I searched for the pressure at which the density of MoPbO3 (cubic perovskite) is 9.273 g/cm³, give or take 0.010 g/cm³, using r2SCAN+rVV10 in VASP. The setup allows runs at 0, 2, 4 and 6 GPa, but not at any other setting.

The first run, at 0 GPa, gave 9.192 g/cm³. With the current value too low, and given that pressure raises the density, the sensible next step was 4 GPa. It produced 9.362 g/cm³.

The last two runs, joined by a straight line, point to roughly 1.9 GPa. I used 2 GPa, the closest available, and it gave 9.278 g/cm³. Since that falls inside the tolerance, no further runs were needed. In total it took three runs.